The question is which biaxial strain in the (0001) plane gives SnSe2 (CdI2 type) a mean nearest-neighbour distance of 2.7257 Å, within 0.0030 Å. It was answered by calculations with SevenNet-0+D3(BJ) in SevenNet. Bear in mind that we can only look at -3, -1.5, 0, +1.5 and +3 %, since those are the settings for which runs can be done here.

Starting from 0 %, the first result is 2.7372 Å. The value so far is too high. Since stretching a crystal usually moves its atoms apart, the next setting to try is -3 %, which gives 2.7109 Å. A straight-line estimate through the last two runs lands at about -1.3 %. Since -1.5 % is the nearest available setting, that was run next, giving 2.7238 Å. At -1.5 % the result is 2.7238 Å, close enough to 2.7257 Å. The search took three runs.

For reference, here are the runs from this entry in the order in which they were done.

| strain (%) | mean nearest-neighbour distance (Å) |
|---|---|
| 0 | 2.7372 |
| -3 | 2.7109 |
| -1.5 | 2.7238 |